Among 15 crystals of three elements, a crystal with a band gap of 1.31 eV, to within 0.09 eV, was sought. Candidates were calculated one after another with SCAN+rVV10, using VASP. Structural relaxation had been carried out separately, with HSE06, prior to these calculations.

The mean atomic mass of each candidate was already known and is listed in the following table.

```
candidate,structure,mean atomic mass (u)
MgAs2P2,P2_1/c,47.2
Ba2HfSe4,I4/mmm,109.9
ZnGeO3,R3c,37.2
ZrZnN2,P3m1,46.2
CdSn5S6,C2/m,74.9
Sr2HfSe4,I4/mmm,95.7
HfPb2Se4,I4/mmm,129.8
Ca2HfSe4,I4/mmm,82.1
Bi2SeO6,Ccce,65.9
ZnSnO3,R3c,46.4
Zn3Hg2Se5,Imm2,99.2
ZnGeO3,Pnma,37.2
Si3GeC2,Cmc2_1,30.2
MgHgS2,Cm,72.3
Ba2MgAs2,Cmc2_1,89.8
```

Among crystals of three elements, a higher mean atomic mass had been found mostly to go with a smaller band gap in earlier results. The search made use of this trend.

Starting with ZnGeO3 (R3c), the calculation gave 2.33 eV. To lower the result, a candidate with a higher mean atomic mass was selected, namely CdSn5S6 (74.9 u). It gave 0.42 eV. A straight line through the last two results put the target at a mean atomic mass of about 57.3 u. Of the candidates left, Bi2SeO6 came nearest, at 65.9 u, and it gave 2.59 eV. A linear estimate based on the last two results gave a mean atomic mass of about 71.2 u. The candidate MgHgS2, with 72.3 u, was closest and resulted in 1.36 eV. This result identified the crystal that had been sought, after four runs.